Calculations with PBE in GPAW are made for one candidate at a time, to find which of 10 crystals of three elements has a minimum direct gap of 2.730 eV within 0.090 eV. Prior to these calculations, the structures had been relaxed with LDA. For every candidate, the mean atomic mass is already available, as listed below.

```
candidate,structure,mean atomic mass (u)
Ga2AsP,P3m1,61.34
ZrTiS4,P-4m2,44.56
SnPbTe2,R-3m,145.28
Rb2Cr2O7,C2/c,35.17
ZrSnS4,Imma,56.36
InHO2,Pa-3,36.96
CsNa5S6,Amm2,36.69
ZnSnO3,C2/m,46.42
ScInO3,P6_3/mmc,41.55
InBN2,P3m1,38.41
```

For crystals of three elements, a higher mean atomic mass has mostly been found together with a smaller minimum direct gap. The next candidate is chosen on this basis.

1. The search starts with ZrTiS4, giving 0.328 eV.
2. Too low a value is obtained, so the search moves to a lower mean atomic mass. For Rb2Cr2O7, with 35.17 u, the result is 2.739 eV.

This crystal matches the target of 2.730 eV, and the search is stopped.